**Pressure as a control parameter for the density of BaFe2As2 (I4/mmm)**

The pressure at which the density of BaFe2As2 (I4/mmm) reaches 7.251 g/cm³, within 0.080 g/cm³, was determined from PBEsol calculations performed with VASP. Runs can be performed only at the settings 0, 5, 10 and 20 GPa, and no intermediate values are accessible.

A first run at 0 GPa gave 7.027 g/cm³.

The value obtained so far was too low. Since pressure raises the density, the search moved to 5 GPa, which gave 7.414 g/cm³.

No setting was found that meets the tolerance. The results for 0 GPa and 5 GPa, two neighbouring settings, lie on either side of 7.251 g/cm³. With 7.414 g/cm³, 5 GPa comes closest. Interpolating linearly between the two results gives an estimate of about 2.9 GPa.